**Locating a crystal of a given effective hole mass among crystals of space group C2**

The target is an effective hole mass of 0.53 mₑ, within 0.10 mₑ, among 9 crystals of space group C2. We evaluate the candidates singly with PBEsol in GPAW 26.7.0. Before these calculations, we relax the crystal structures with r2SCAN.

The following table collects the band gap of the candidates, taken from earlier calculations.

```json
[
  {"candidate": "Li2In2SeS3", "band gap (eV)": 1.96},
  {"candidate": "Al2Ga3Sb5", "band gap (eV)": 0.54},
  {"candidate": "SiGe3O8", "band gap (eV)": 3.81},
  {"candidate": "Al4GaInAs2P4", "band gap (eV)": 1.37},
  {"candidate": "TiSi2O6", "band gap (eV)": 4.14},
  {"candidate": "V4WMoO16", "band gap (eV)": 0.64},
  {"candidate": "Al2B3Sb5", "band gap (eV)": 0.65},
  {"candidate": "AlGa2In2P5", "band gap (eV)": 1.29},
  {"candidate": "LuYTa2O8", "band gap (eV)": 4.02}
]
```

Earlier work on crystals of space group C2 shows the effective hole mass mostly rising together with the band gap, so candidates with a larger band gap are expected to have a larger effective hole mass.

Our first calculation, on LuYTa2O8, returns 1.81 mₑ. The result exceeds the target. We therefore pick Li2In2SeS3, whose band gap is smaller at 1.96 eV, and obtain 0.56 mₑ. It is the crystal the search is after, so no further candidate is checked.